Screening crystals of four elements for a particular Debye temperature

Which of 16 crystals of four elements has a Debye temperature of 584 K, within 20 K? The Debye temperature is calculated with PET-MAD-S 1.6 in UPET, one candidate at a time. The following table gives the volume per atom for every candidate, taken from earlier calculations.

```
candidate            volume per atom (Å³)
Sc2TaNbN4 (P-6m2)                    10.8
La3GaIn2Pt3 (Amm2)                   23.2
Y3Al2InN6 (P3m1)                     15.1
ZnCdSn2As4 (I-4)                     26.8
AlGaSbP (Cm)                         24.5
TiTaMoSi6 (P2)                       13.7
Zn2CdHg3S6 (P3m1)                    23.7
ZrTiSi2Ge2 (F222)                    16.3
CdSnPbSe3 (P3m1)                     26.6
TaWSi3Ge (Cm)                        14.3
NaSbTeSe (R3m)                       28.9
Cu2HgSiS4 (I-42m)                    19.2
Ti2Ta2CN3 (Pmm2)                     10.2
SiGeSnN4 (Pm)                        12.9
Cs2GeSnCl6 (P4/mmm)                  32.1
CaGa2GeTe (P6_3mc)                   26.2
```

The choice of candidates is guided by a trend seen in earlier results for crystals of four elements, in which a larger volume per atom is mostly accompanied by a lower Debye temperature.

Beginning with SiGeSnN4, the Debye temperature is found to be 518 K. Too low, then. Moving to a smaller volume per atom leads to Ti2Ta2CN3 (10.2 Å³), for which the calculation returns 588 K. That matches the target of 584 K, so this crystal is the one being looked for.